The search covers 13 crystals that contain platinum. The goal is an entropy at 298 K within 0.8 J/(K·mol of atoms) of 30.2 J/(K·mol of atoms), computed with PET-OMAD-S in UPET for one candidate after another. The mean atomic mass of each candidate is known in advance and given below.

| candidate | mean atomic mass (u) |
|---|---|
| Li2AlPt (F-43m) | 59.0 |
| NbPt (Pmma) | 144.0 |
| Ni3PtSi8 (Pm-3m) | 49.7 |
| CoPtO2 (R-3m) | 71.5 |
| Li2GaPt (F-43m) | 69.7 |
| ZrPtSi (half-Heusler) | 104.8 |
| ScPt3 (Cu3Au type) | 157.5 |
| TaPt (Pmma) | 188.0 |
| AlCuPt (Imm2) | 95.2 |
| PtSnO4 (P2/m) | 63.0 |
| Al3NiPtRh (P4mm) | 72.9 |
| HfPtSi (half-Heusler) | 133.9 |
| Rb2PtC2 (P-3m1) | 78.0 |

In earlier results on crystals that contain platinum, the entropy at 298 K was mostly higher for those with a higher mean atomic mass. This trend guides the choice. The first candidate is Rb2PtC2, with an entropy at 298 K of 38.0 J/(K·mol of atoms). To bring the value down, the next choice has a lower mean atomic mass: Ni3PtSi8, with 49.7 u, giving 23.3 J/(K·mol of atoms). A linear estimate from the last two results places the target near a mean atomic mass of 63.0 u. The closest candidate left is PtSnO4, at 63.0 u, which yields 18.3 J/(K·mol of atoms). The rule of thumb fails for PtSnO4, whose result is further from the target. Since the mean atomic mass does not tell the whole story, the search continues. To raise the value, the next choice has a higher mean atomic mass: Al3NiPtRh, with 72.9 u, giving 29.6 J/(K·mol of atoms). With this result, the crystal fits the target of 30.2 J/(K·mol of atoms), and no further candidates are needed. The search took four runs.